For Al2SbP (R3m), the minimum optical phonon frequency should be 81 cm⁻¹, within 1 cm⁻¹. Which pressure gives this? r2SCAN calculations in the unnamed plane-wave code are used to find out. Runs are possible only at 0, 2, 4, 6 and 8 GPa.

The calculation at 2 GPa comes first. It gives 77 cm⁻¹. Too low. One point cannot show the direction. We try 6 GPa and get 69 cm⁻¹.

From the last two runs, a straight line puts the target at about 0.0 GPa. The nearest setting is 0 GPa. There we get 80 cm⁻¹. That is close enough. The search took three runs.